Crystals of two elements screened by mean nearest-neighbour distance

Target: a mean nearest-neighbour distance of 2.5679 Å within 0.0300 Å. Candidates: 16 crystals of two elements. Calculations: MACE-MPA-0, MACE 0.3.16, one at a time. The mean atomic mass of each candidate is already known:

| candidate | structure | mean atomic mass (u) |
|---|---|---|
| CoAg | Fdd2 | 83.4 |
| NbCo | CsCl type | 75.9 |
| Mg3Bi2 | Pn-3m | 98.2 |
| CuMo | WC type | 79.7 |
| MgAg | R-3m | 66.1 |
| Au5Pd | R32 | 181.9 |
| Co3Ni2 | C2/m | 58.8 |
| CoSb2 | Pa-3 | 100.8 |
| TiO | WC type | 31.9 |
| Mn3Ga | P6_3/mmc | 58.6 |
| Si7C | P-4m2 | 26.1 |
| NiTc3 | Cu3Au type | 87.4 |
| Al4Ag3 | R3m | 61.6 |
| SnSe2 | rutile | 92.2 |
| NbNi4 | I4/m | 65.5 |
| TiRu | CsCl type | 74.5 |

In earlier results for crystals of two elements, the mean nearest-neighbour distance is mostly larger where the mean atomic mass is higher. This is used to select among the candidates. Run 1, Si7C: 2.2159 Å. Since the last result is too low, the next candidate has a higher mean atomic mass: CuMo, at 79.7 u, giving 2.6670 Å. Estimate (straight line, last two results): mean atomic mass of 67.9 u. Remaining candidate closest to it: MgAg, 66.1 u. Result: 2.9190 Å. With MgAg, the result moved away from the target. The rule of thumb fails here, so mean atomic mass is not the only factor. The search continues. Since the last result is too high, the next candidate has a lower mean atomic mass: TiO, at 31.9 u, giving 2.1396 Å. A straight line through the last two results puts the target at a mean atomic mass of about 50.7 u. Nearest among those left: Mn3Ga (58.6 u), which gives 2.5768 Å. The target is 2.5679 Å, and this crystal meets it. Total: five runs.